Which of 10 point defects in crystals that contain nitrogen attains a change in volume per atom of 6.8 %, within a tolerance of 0.2 %? Candidates are calculated in turn, at the PET-OMAD-S level in UPET. Previous calculations provide the distance to the site's neighbours for all of the candidates. These values are given below.

| candidate | crystal structure | defect | mean distance to neighbours (Å) |
|---|---|---|---|
| Al3InN4 | Pm | Sc-doped, cell of 32 atoms | 2.052 |
| HfTiCN | P4/mmm | 12.5% Zr, +0.5% biaxial strain in the (001) plane | 2.243 |
| YNbN2 | P6_3/mmc | V-doped, cell of 32 atoms | 2.191 |
| Ta2Mo2CN3 | P3m1 | 12.5% Bi | 2.385 |
| Ta2W4CN5 | Cm | 10% O | 2.255 |
| SiGe5N8 | Pm | 10% Al | 1.856 |
| ZrHfN2 | C2/m | 6.25% C | 2.248 |
| Ga5AsP2N2 | R3m | 20% Mg | 2.021 |
| TaWN2 | Pmm2 | As-doped, cell of 24 atoms | 2.397 |
| ZrN | rock salt | 12.5% P | 2.450 |

Among point defects in crystals that contain nitrogen, a larger distance to the site's neighbours has generally gone together with a larger change in volume per atom in earlier results. The search makes use of this.

We begin with V-doped YNbN2, which gives −1.1 %. The value lies below the target, and ZrN with 12.5% P, whose distance to the site's neighbours of 2.450 Å is larger, is tried next. The result is 6.8 %. This crystal therefore meets the requirement, and the search is complete.